The biaxial strain in its plane at which the band gap of CdI2 (single layer) comes to 2.381 eV, within 0.005 eV, is sought. Calculations were performed with LDA in PySCF 2.15.1. The crystal structures had been relaxed with PBEsol before these calculations. No settings other than -0.8, 0, +0.8 and +1.6 % were considered in the calculations.

At 0 %, the first run yields 2.424 eV.

The value is too high. Since one run does not show which way to go, a second run is made at -0.8 %. It gives 2.379 eV.

The target 2.381 eV is thereby reached within the tolerance, and no further runs were made.

By interpolation between the runs, a value of exactly 2.381 eV corresponds to about -0.764 %.